The target is a change in volume per atom of 1.96 %, within 0.20 %, among 10 point defects in crystals that contain antimony. We evaluate the candidates singly with SevenNet-0 in SevenNet. The table below lists the distance to the site's neighbours of every candidate from earlier calculations.

\begin{tabular}{lrrr}
\hline
candidate & crystal structure & defect & mean distance to neighbours (Å) \\
\hline
Ga3SbAs2 & P3m1 & 3.7\% Pb & 2.81 \\
NiSbS & P2\_13 & 25\% Pb & 2.75 \\
SrCu2Sb2 & P4/nmm & 25\% Au & 2.84 \\
AlGaInSb3 & Cm & Si-doped, cell of 24 atoms & 2.67 \\
Li3Sb & P6\_3/mmc & 16.7\% Hg & 2.96 \\
AlB5Sb6 & P3m1 & Si-doped, cell of 48 atoms & 2.54 \\
GaSb & zinc blende & Sc-doped, cell of 32 atoms & 2.84 \\
In2SbAs & R3m & Ga-doped, cell of 28 atoms & 2.61 \\
Al3In5Sb6P2 & Pm & N-doped, cell of 32 atoms & 2.06 \\
Al5In3Sb8 & Pm & Te-doped, cell of 32 atoms & 2.81 \\
\hline
\end{tabular}

Earlier results for point defects in crystals that contain antimony show that those with a larger distance to the site's neighbours mostly have a larger change in volume per atom. This guides the choice of candidates. SrCu2Sb2 with 25% Au comes first and gives 4.40 %. The result exceeds the target. We therefore pick Ga-doped In2SbAs, whose distance to the site's neighbours is smaller at 2.61 Å, and obtain -1.49 %. A linear estimate from the last two results suggests a distance to the site's neighbours of about 2.74 Å. Among those left, NiSbS with 25% Pb is nearest, at 2.75 Å. Its result is 1.95 %. It is the crystal the search is after, so no further candidate is checked.